Crystals of space group Pmm2 that contain arsenic and their Debye temperatures: finding the one we needed

Among 12 crystals of space group Pmm2 that contain arsenic, we looked for a crystal whose Debye temperature came to 221 K, to within 6 K, running r2SCAN in VASP for one candidate at a time. Here is the mean nearest-neighbour distance for each candidate, as known from earlier calculations.

| candidate | mean nearest-neighbour distance (Å) |
|---|---|
| Ga4SbAs3 | 2.48 |
| Al4SbAs2P | 2.44 |
| Al4SbAs3 | 2.49 |
| In4SbAsP2 | 2.63 |
| GaInAsP | 2.46 |
| In4As3P | 2.60 |
| AlGaIn2Sb2As2 | 2.59 |
| Ga4As3P | 2.41 |
| In2SbAs | 2.71 |
| AlInAsP | 2.45 |
| In2AsP | 2.58 |
| Al4As3P | 2.42 |

The choice was guided by earlier results for crystals of space group Pmm2 that contain arsenic, where those with a larger mean nearest-neighbour distance mostly had a lower Debye temperature.

The first candidate was GaInAsP, and its Debye temperature came out as 324 K.

It was too high, so we went for a crystal with a larger mean nearest-neighbour distance. That was In4As3P, at 2.60 Å, and it came out at 262 K.

From the last two results, a straight line gave about 2.69 Å as the mean nearest-neighbour distance to aim for. Among the remaining crystals In2SbAs was closest, at 2.71 Å, and it gave 222 K.

So this crystal was the one, and the search ended.